Which of 10 crystals of three elements reaches a mean nearest-neighbour distance of 1.941 Å, to within 0.020 Å? Candidates are calculated in turn with PBE+U in SIESTA 5.4.2.

The search can draw on the mean atomic mass, which is known for every candidate:

| candidate | structure | mean atomic mass (u) |
|---|---|---|
| MnCoO3 | R-3 | 32 |
| SiCO4 | F-43m | 17 |
| TiRuO3 | R3c | 39 |
| HfNiF6 | Fm-3m | 44 |
| HfTiO4 | Pmmn | 48 |
| Ba3TiO5 | I4/mcm | 60 |
| HfGeO4 | I-4m2 | 53 |
| PbZrO3 | P4mm | 69 |
| LiCoF4 | I4_1/amd | 24 |
| Si2GeO6 | C2 | 25 |

Earlier results for crystals of three elements show that those with a higher mean atomic mass mostly have a larger mean nearest-neighbour distance, and this guides the choice of candidates.

1. Si2GeO6 comes first and gives 1.661 Å.
2. The value is too low, which points to a higher mean atomic mass. The next candidate, HfNiF6 at 44 u, gives 2.014 Å.
3. A straight line through the last two results puts the target at a mean atomic mass of about 40 u. Of the remaining candidates, TiRuO3 comes nearest with 39 u and gives 1.991 Å.
4. The value is too high, which points to a lower mean atomic mass. The next candidate, MnCoO3 at 32 u, gives 1.949 Å.

With this result the crystal sought is found, and no further candidates are examined.